Search over biaxial strain in the (100) plane for a chosen volume per atom of Ga3AlAs4 (Pmm2)

The target is a volume per atom of 23.20 Å³ for Ga3AlAs4 (Pmm2), with a tolerance of 0.07 Å³. The setting varied is the biaxial strain in the (100) plane. Each run uses PBEsol in VASP 6.6.1. Calculations are available only at -2, -1, 0, +1 and +2 %.

A first calculation at 0 % yields 22.75 Å³. A result that is too low calls for a change of setting. The change is chosen because stretching a crystal usually gives it more volume. +2 % is taken next. It yields 23.42 Å³. A linear estimate gives about +1.3 %. The run is made at +1 %, as close as the settings allow. The result is 23.08 Å³. No setting meets the tolerance. The target of 23.20 Å³ falls between the results for +1 % and +2 %. These two settings are neighbours. +1 % comes closest, at 23.08 Å³. Linear interpolation puts the target at about +1.4 %.